**Shear strain between [110] and [001] as a handle on the Fermi velocity of ZrNbN2 (P4/mmm)**

We look for the shear strain between [110] and [001] at which ZrNbN2 (P4/mmm) has a Fermi velocity of 8.419 ×10⁵ m/s, within 0.006 ×10⁵ m/s, using r2SCAN in VASP 6.6.1. The set of possible settings is limited to 0, +1.12, +2.25 and +3.38 %.

We start at +1.12 % and obtain 8.392 ×10⁵ m/s.

The result lies too low. A single run shows no direction, so we add one at 0 %, giving 8.416 ×10⁵ m/s.

That is close enough to the target of 8.419 ×10⁵ m/s, and the search stops.